The goal is a density of 7.36 g/cm³ for InAgO2 (R-3m), within 0.01 g/cm³, by adjusting the biaxial strain in the (0001) plane. The runs below were done with PBEsol in Quantum ESPRESSO 7.5. The set of settings is fixed at -1, -0.5, 0, +0.5 and +1 %, and runs outside that set are not possible.

Starting at +1 %, the calculation gives 7.15 g/cm³.

The value so far is too low. Since stretching a crystal usually lowers its density, the next setting to try is 0 %, which gives 7.26 g/cm³.

Drawing a straight line through the last two points puts the target near -0.91 %. I used -1 %, the closest available setting, and got 7.36 g/cm³.

That falls within the tolerance around the target, which ends the search.